Exercise: find the pressure for which the lattice parameter a of Li2CuBi (Heusler) equals 6.2106 Å to within 0.0200 Å. We use PET-MAD-S 1.6, as implemented in UPET. The allowed settings are 0, 4, 8, 12 and 16 GPa, and no others.

A first calculation at 4 GPa yields 6.2841 Å.

Physics helps here: pressure usually shortens the lattice parameters. The current value is too high. So we move to 8 GPa. Its result is 6.1635 Å. Look at the neighbouring settings 4 GPa and 8 GPa. Their results bracket 6.2106 Å. Both miss the tolerance. The best available choice is 8 GPa, at 6.1635 Å. Interpolating linearly gives an estimate of about 6.4 GPa.